## Which biaxial strain in the (001) plane brings CaF2 (fluorite) to the set mean nearest-neighbour distance

For CaF2 (fluorite), the biaxial strain in the (001) plane is varied until the mean nearest-neighbour distance is 2.4166 Å within 0.0040 Å. Each run is a PBE calculation in GPAW. Runs are possible only at 0, +1.5, +3 and +4.5 %.

Starting at 0 %: 2.3869 Å. Next run: +1.5 %, chosen because the value is too low and stretching a crystal usually moves its atoms apart. It gives 2.4050 Å. A straight line through the last two runs reaches the target at about +2.5 %. The nearest available setting is +3 %, which gives 2.4239 Å. Neither +1.5 % nor +3 % is within the tolerance, although 2.4166 Å falls between their results and no available setting lies between them. Best: +3 %, 2.4239 Å. Interpolating linearly gives about +2.4 %.

All runs above, in order of execution:

<table>
<tr><th>strain (%)</th><th>mean nearest-neighbour distance (Å)</th></tr>
<tr><td>0</td><td>2.3869</td></tr>
<tr><td>1.5</td><td>2.4050</td></tr>
<tr><td>3</td><td>2.4239</td></tr>
</table>